From a set of 8 crystals of two elements, a crystal with a longitudinal speed of sound of 4.9 km/s, allowing a deviation of 0.1 km/s, is to be found. Each candidate is calculated individually in GPAW 26.7.0 at the PBE level.

The volume per atom of each candidate, known from earlier calculations, is listed below.

\begin{tabular}{lr}
\hline
candidate & volume per atom (Å³) \\
\hline
Mg3Sb2 (P-3m1) & 26.5 \\
CrN (rock salt) & 8.9 \\
ZrC (zinc blende) & 16.4 \\
ScPt (CsCl type) & 18.0 \\
SiC (rock salt) & 8.4 \\
Nb3Au (Pm-3n) & 17.9 \\
PdRu3 (Cu3Au type) & 14.1 \\
HfO2 (P2\_1/c) & 11.8 \\
\hline
\end{tabular}

Candidates are selected using a trend found in earlier results for crystals of two elements: those with a larger volume per atom mostly have a lower longitudinal speed of sound. A first calculation is made for HfO2, yielding 5.8 km/s. A larger volume per atom is sought in the next candidate because the last result lies above the target. This leads to PdRu3, with 14.1 Å³, which gives 6.3 km/s. Contrary to expectation, PdRu3 gives a value further from the target. This indicates that the volume per atom is not all that counts, and further candidates are considered. A larger volume per atom is sought in the next candidate because the last result lies above the target. This leads to Nb3Au, with 17.9 Å³, which gives 5.0 km/s. The target is thereby met within the tolerance, and this crystal is taken as the one looked for.